Search over strain along [0001] under uniaxial stress for Al5C3N (P6_3/mmc), target electronic permittivity 7.303 within 0.006, using PBEsol in VASP 6.6.1. Settings other than -2, -1, 0, +1 and +2 % cannot be run.

Beginning at 0 %: 7.260.
Too low, and the direction is not yet known, so a second run at −1 %: 7.240.
A straight line through the last two results points to about +2.2 %. +2 % is the nearest setting and gives 7.316.
Since the target falls between 0 % and +2 %, +1 % is tried. It gives 7.286.
+1 % and +2 % are neighbouring settings, and the target of 7.303 falls between their results, yet neither result is within tolerance. The search ends without a match. The closest result is 7.316, for +2 %. Linear interpolation puts the target at about +1.6 %.